Screening crystals that contain lutetium by maximum zone-centre phonon frequency without LO shift

Among 11 crystals that contain lutetium, we look for one with a maximum zone-centre phonon frequency without LO shift of 311 cm⁻¹, to within 20 cm⁻¹. Each candidate is calculated in turn, with MACE-MPA-0 in MACE.

The table lists the bulk modulus of each candidate, as known from earlier calculations.

| candidate | structure | bulk modulus (GPa) |
|---|---|---|
| LuTaSi2O8 | I-4m2 | 207.78 |
| LuIn2N3 | Immm | 167.33 |
| LuGa2InO6 | P-3m1 | 166.75 |
| Lu2ZnS4 | spinel | 69.03 |
| LuGa3 | Cu3Au type | 71.48 |
| LuAl2BiO6 | Fm-3m | 198.73 |
| Lu4Y2O9 | R3 | 158.71 |
| Lu2CoIrC2 | Pmmm | 158.08 |
| NaLu2AgO4 | I-4m2 | 115.96 |
| LuAl2N3 | Immm | 228.59 |
| LuMg2 | cubic Laves | 41.40 |

Among crystals that contain lutetium, a higher bulk modulus mostly goes with a higher maximum zone-centre phonon frequency without LO shift, according to earlier results. That helps us pick the next candidate. The first candidate, LuAl2BiO6, comes out at 835 cm⁻¹. Since the result is above the target, we pick Lu2ZnS4, with a lower bulk modulus of 69.03 GPa. Result: 352 cm⁻¹. Too high, so we move to a lower bulk modulus and try LuMg2 (41.40 GPa), which gives 304 cm⁻¹. That matches 311 cm⁻¹ within the tolerance, so this crystal is our answer.